At which share of Al replaced by Ga does the mean nearest-neighbour distance of BaAl2O4 (P6_322) come to 1.910 Å, within 0.001 Å? The question was answered with r2SCAN calculations carried out in the unnamed code. Runs are available at 0, 25, 50, 75 and 100 % and at no other settings, which means the setting in question can only be one of these.

At 25 %, the first value obtained is 1.913 Å.

This is too high, and since one run alone does not show which way to go, a second run is made at 0 %, giving 1.910 Å. That is close enough to 1.910 Å to fall within the tolerance, and no further runs were needed.